Which of 13 crystals that contain nitrogen has a density of 6.735 g/cm³, within 0.100 g/cm³? The density is calculated with PBE+D4 in CP2K for one candidate at a time. The mean atomic mass of each candidate is already known and is listed below.

| candidate | mean atomic mass (u) |
|---|---|
| Al3SbPN (Imm2) | 41 |
| Al3Ga4Sb3N4 (Cm) | 56 |
| InBSbN (P3m1) | 65 |
| AlB2SbN2 (Cm) | 33 |
| Au4N3F3 (C2) | 89 |
| AlGaSbN (R3m) | 58 |
| Sr2NCl (R-3m) | 56 |
| Sr2BrN (R-3m) | 67 |
| Ba2H3NO6 (P-62m) | 32 |
| Al2In2SbAs2N (Pmm2) | 71 |
| AlBN2 (P-3m1) | 16 |
| Sr2NF (R-3m) | 52 |
| InN (zinc blende) | 64 |

For crystals that contain nitrogen, previous results indicate that the density is mostly higher where the mean atomic mass is higher. The search uses this to select candidates.

For AlBN2, the first candidate, the calculated density is 2.290 g/cm³.

Too low a result calls for a higher mean atomic mass. The choice falls on InN, whose mean atomic mass is 64 u, and it gives 6.716 g/cm³.

The result agrees with 6.735 g/cm³ within the tolerance, which identifies this crystal as the one sought.